Here is a search problem. For PbTe (NiAs type), at which biaxial strain in the (001) plane does the mean nearest-neighbour distance come to 3.258 Å within 0.002 Å? The runs use r2SCAN in VASP. The available settings are limited to -4.5, -3, -1.5 and 0 %.

Run one is at 0 % and yields 3.288 Å.

With the result too high, we use a piece of physics: stretching a crystal usually moves its atoms apart. That puts the next setting at -1.5 %, and the calculation gives 3.273 Å.

From the last two results, a straight line suggests about -3.0 %. So we try -3 %, the nearest available setting. The result is 3.258 Å.

The result falls within the tolerance, so the search is finished after three runs.